This section finds the strain along [001] under uniaxial stress that gives InP (zinc blende) a uniaxial stress of 1.587 GPa. The tolerance is 0.200 GPa. Vashishta calculations in LAMMPS are used. Only the settings -3, -1.5, +1.5 and +3 % can be used.

First run: -1.5 %, giving -0.887 GPa. The current result is too low. It is known that more stretching needs more tensile stress. This points to +3 %, which gives 1.635 GPa. This value is within the tolerance of the target. The search took two runs in total. The exact target of 1.587 GPa lies at about +2.91 %, by interpolation between runs.